This search determines the biaxial strain in the (001) plane that brings the mean nearest-neighbour distance of W (bcc) to 2.715 Å (tolerance 0.002 Å). Each run is a PBE calculation in GPAW. Runs are available only at -4.5, -3, -1.5 and 0 %.

The first run, at −3 %, gives 2.724 Å.

Because stretching a crystal usually moves its atoms apart, a value that is too high calls for a move toward −4.5 %. That run gives 2.714 Å.

This meets the target of 2.715 Å within the allowed deviation. No further runs are needed.

Between the runs, the interpolated setting for exactly 2.715 Å is about −4.35 %.